Searching crystals of space group I4_1/amd for a chosen minimum direct gap

Here are 14 crystals of space group I4_1/amd. We want one whose minimum direct gap comes to 3.03 eV, within 0.20 eV. Candidates are calculated one after another with PBEsol in VASP.

For each candidate, the mean nearest-neighbour distance comes from earlier calculations. They are listed below.

| candidate | mean nearest-neighbour distance (Å) |
|---|---|
| ZrSiS4 | 2.207 |
| CrCdO4 | 1.750 |
| InPO4 | 1.662 |
| ScAgO2 | 2.127 |
| MgCr2O4 | 1.965 |
| TiSnO4 | 1.844 |
| ScAsO4 | 1.779 |
| BaWO4 | 1.938 |
| HfSiS4 | 2.203 |
| SiGe2 | 2.402 |
| Mg2NF | 2.123 |
| ZrSiSe4 | 2.355 |
| ZrS2 | 2.528 |
| ZrSiO4 | 1.715 |

In earlier results for crystals of space group I4_1/amd, those with a larger mean nearest-neighbour distance mostly had a smaller minimum direct gap. This rule shapes which candidate comes next.

Starting with HfSiS4, we get 1.81 eV. The result falls short. We turn to a crystal with a smaller mean nearest-neighbour distance: MgCr2O4, at 1.965 Å. Its result is 1.37 eV. With MgCr2O4, the value went the wrong way. The mean nearest-neighbour distance clearly does not tell the whole story. We continue. Since we are below the target, the next candidate should have a smaller mean nearest-neighbour distance. We choose InPO4, whose mean nearest-neighbour distance is 1.662 Å, and get 3.10 eV. That makes this crystal the answer. It took three runs to find it.